**Determination of the shear strain between [010] and [001] at which ZrO2 (P2_1/c) attains a target mean nearest-neighbour distance**

The question addressed here was at which shear strain between [010] and [001] the mean nearest-neighbour distance of ZrO2 (P2_1/c) would equal 2.0963 Å to within 0.0007 Å. It was answered with rigid-ion Morse calculations in LAMMPS. The grid of settings comprised 0, +2.25, +4.5 and +6.75 % only.

A first calculation was made at 0 % and gave 2.1098 Å. Since the result from the extreme setting used first was too high, all remaining candidates lay on one side of it. The run with +2.25 % followed and yielded 2.1083 Å.

The target had not yet been reached, although the last step went the right way, so the next run was made at +6.75 %, with the result 2.0963 Å. With this result inside the tolerance, the search ended.